The question is which of 10 crystals of space group Imma has a formation energy of -1.517 eV/atom, within 0.070 eV/atom. I calculated the formation energy for one candidate at a time, with SevenNet-l3i5 in SevenNet.

Here is the mean nearest-neighbour distance of each candidate, taken from earlier calculations.

```
candidate,mean nearest-neighbour distance (Å)
Ca3SiO,2.513
CoRh,2.577
ZnAlGaO4,1.955
LaIn2,3.111
SrRuO3,2.109
Sn3PbSeS3,2.948
ScAlO3,1.931
MgZnGeO4,1.892
BaPbO3,2.310
TiCoIr,2.538
```

For crystals of space group Imma, earlier results link the two properties. Those with a larger mean nearest-neighbour distance mostly have a higher formation energy. I picked candidates on that basis. The first candidate is MgZnGeO4. Its formation energy comes out as -1.915 eV/atom. Too low, so I picked SrRuO3, whose mean nearest-neighbour distance is larger at 2.109 Å. Its result is -1.761 eV/atom. The last two results, on a straight line, reach the target at a mean nearest-neighbour distance near 2.453 Å. Among the candidates left, Ca3SiO is nearest with 2.513 Å. It comes out at -1.479 eV/atom. This is the one. The search among the crystals stops here.